For Sr4CdHgGe2 (R-3m), the aim is a mean nearest-neighbour distance of 3.26 Å, within 0.01 Å. The pressure is varied, and each setting is calculated with PET-MAD-S 1.6 in UPET. Runs can be carried out at 0, 1, 2 and 4 GPa, and at no other setting.

The initial run is made at 0 GPa and gives 3.38 Å. So far the value is too high. The relevant fact is that pressure usually brings the atoms closer together. Accordingly, 2 GPa is tried next. Its result is 3.32 Å.

Fitting a straight line through the last two runs suggests about 4.0 GPa. At 4 GPa, the nearest available setting, the value is 3.27 Å. This result is within the tolerance. No further run is needed.